We search 14 crystals of two elements for a density of states near the Fermi level of 0.89 states/eV per atom within 0.03 states/eV per atom. The density of states near the Fermi level of each candidate is calculated separately with LDA in Quantum ESPRESSO. Structure relaxation had been done separately with PBE+D3(BJ). The mean atomic mass is available for all candidates and appears in the following table.

| candidate | structure | mean atomic mass (u) |
|---|---|---|
| ZrTe2 | CdI2 type | 115.5 |
| TiSe2 | CdI2 type | 68.6 |
| InTe | NiAs type | 121.2 |
| VSe2 | CdI2 type | 69.6 |
| Au4Ge3 | R-3m | 143.7 |
| AgF2 | rutile | 48.6 |
| VTe2 | CdI2 type | 102.0 |
| TaS2 | R-3m | 81.7 |
| VS2 | CdI2 type | 38.4 |
| LaBr2 | P6_3/mmc | 99.6 |
| TaSe2 | R-3m | 113.0 |
| WS3 | ReO3 type | 70.0 |
| VS2 | P6_3/mmc | 38.4 |
| TaAs2 | I4/mmm | 110.3 |

Among crystals of two elements, a higher mean atomic mass mostly goes with a lower density of states near the Fermi level. This is known from earlier results. We use it to choose the next candidate.

The first calculation, for LaBr2, gives 1.42 states/eV per atom. The value lies above the target. The next choice is Au4Ge3, with a higher mean atomic mass of 143.7 u. It gives 0.33 states/eV per atom. A straight line through the last two results puts the target at a mean atomic mass of about 121.0 u. Of the remaining candidates, InTe comes nearest, with 121.2 u. It gives 0.34 states/eV per atom. The value lies below the target. The next choice is VTe2, with a lower mean atomic mass of 102.0 u. It gives 0.89 states/eV per atom. VTe2 meets the target with 0.89 states/eV per atom after four runs.